# Biaxial strain in the (10-10) plane required for a target maximum atomic spin moment in Nb3Co3SiGe2 (P-62m)

The question here is at which biaxial strain in the (10-10) plane the maximum atomic spin moment of Nb3Co3SiGe2 (P-62m) reaches 0.466 μB, within 0.006 μB. Calculations with PBEsol in Quantum ESPRESSO 7.5 are used to answer it. Calculations can be run only at the following settings: -3, -2, -1 and 0 %.

We start at −2 %, which gives 0.371 μB. This is too low, and one run alone does not show which way to go, so a second run is made at 0 %. It gives 0.463 μB. This is within the tolerance, so the search ends here after two runs.